Question: at which biaxial strain in the (001) plane does the in-plane stress of Nb2ZnCdS7 (C2) come to 0.255 GPa, within 0.060 GPa? I answer it with PET-OMat-S+D3(BJ) calculations in UPET 0.3.1. I have no settings other than -1.5, -0.75, +0.75 and +1.5 % to work with.

I begin with +1.5 % and get 0.635 GPa. So far the result is too high. I know that more stretching needs more tensile stress. That points to -0.75 %, and there I got -0.331 GPa. Drawing a straight line through the last two results, I expect the target at about +0.61 %. At +0.75 %, the nearest setting, the result is 0.283 GPa. That meets the target of 0.255 GPa, and I end the search.